**A target surface energy among films that contain indium**

The workflow calculates the surface energy of 13 films that contain indium, one at a time. It stops when a result lies within 0.1 J/m² of 0.5 J/m². The calculations use SevenNet-0 in SevenNet.

Each candidate has a mean nearest-neighbour distance from earlier calculations. These values are collected in the following table.

```
candidate         crystal structure    film  mean nearest-neighbour distance (Å)
In2SbAs(11-20)                  R3m   8.9 Å                                2.714
GaIn4Bi3As2(100)              I-4m2   6.9 Å                                2.737
In3As2P(110)                 C222_1  11.4 Å                                2.625
ZnInNiSb(11-20)                P3m1   8.5 Å                                2.519
In2SbP(11-20)                   R3m   8.7 Å                                2.646
In2Si2O7(110)                  C2/m   5.2 Å                                1.737
Sc2InN3(10-10)                P-3m1   5.6 Å                                2.025
InCu3O2(0001)                  R-3m  13.0 Å                                1.942
InCuO2(11-20)                  R-3m  10.1 Å                                1.917
ScIn2Cu3O6(010)                C2/m   4.9 Å                                1.892
InNi2Sb(100)                 Pmn2_1   5.7 Å                                2.550
In2O3(001)                     C2/m  19.8 Å                                2.141
AlInO3(010)                      Cc   9.2 Å                                1.810
```

The choice of candidates is guided by earlier results for films that contain indium. In these, the surface energy is mostly lower when the mean nearest-neighbour distance is larger. The search begins with GaIn4Bi3As2(100), which gives a surface energy of 0.3 J/m². The value is too low. InNi2Sb(100) is calculated next, because its mean nearest-neighbour distance of 2.550 Å is smaller. The result is 0.9 J/m². Fitting a straight line to the last two results gives a mean nearest-neighbour distance of about 2.675 Å. Of the candidates left, In2SbP(11-20) is closest, with 2.646 Å. It yields 0.3 J/m². The last two results define a straight line in mean nearest-neighbour distance. This line meets the target near 2.614 Å. In3As2P(110) is nearest to that, at 2.625 Å, and gives 0.6 J/m². The target of 0.5 J/m² is met by this crystal. The search stops after four runs.